### InAgO2 (R-3m): pressure required for a target volume per atom

For InAgO2 (R-3m), the pressure giving a volume per atom of 13.96 Å³ within 0.09 Å³ is located with PBEsol calculations in Quantum ESPRESSO. Calculations are available only at 0, 5, 10 and 20 GPa.

A first run at 10 GPa gives 13.56 Å³. The current value is too low, and pressure lowers the volume per atom. Accordingly, 5 GPa is tried next and yields 14.02 Å³. This is within tolerance of the target, and the search ends. Between the runs, interpolation gives about 5.65 GPa for exactly 13.96 Å³.